The task is to find the strain along [010] under uniaxial stress at which Ta2O5 (Pmm2) has a density of 8.397 g/cm³, within 0.008 g/cm³. Calculations with PET-OMat-S+D3(BJ), run in UPET, provide the answer. The available runs cover -1.6, -0.8, 0, +0.8 and +1.6 % and nothing in between.

At 0 %, the first calculation yields 8.313 g/cm³. The value so far is too low. Since stretching a crystal usually lowers its density, the next setting to try is −1.6 %, which gives 8.395 g/cm³. With the target reached within the tolerance, no further runs are needed. In total the search took two runs.